### Finding the strain along [001] under uniaxial stress that gives Na2MgSe2 (Ibam) the wanted maximum zone-centre phonon frequency without LO shift

I want to know at which strain along [001] under uniaxial stress the maximum zone-centre phonon frequency without LO shift of Na2MgSe2 (Ibam) comes to 366.0 cm⁻¹, within 1.0 cm⁻¹. To find out, I run PBEsol calculations in VASP 6.6.1. The settings at which I am able to carry out runs are -2.4, -1.2, 0, +1.2 and +2.4 %.

A run at +2.4 % comes first, and it yields 345.1 cm⁻¹.

The first run sat at one end of the available settings and fell short. That leaves me settings on one side only. The next is 0 %, and it gives 356.0 cm⁻¹.

Fitting a straight line through the two latest runs, I estimate −2.2 %. At −2.4 %, the closest setting available, the value is 368.6 cm⁻¹.

The target lies between the results at −2.4 % and 0 %, so I try −1.2 %, which lies between them. It gives 362.1 cm⁻¹.

No setting meets the tolerance. The target of 366.0 cm⁻¹ lies between the results for −2.4 % and −1.2 %, which are neighbours, but neither is close enough. The closest is −2.4 %, with 368.6 cm⁻¹. A straight line between the two results reaches the target at about −1.9 %.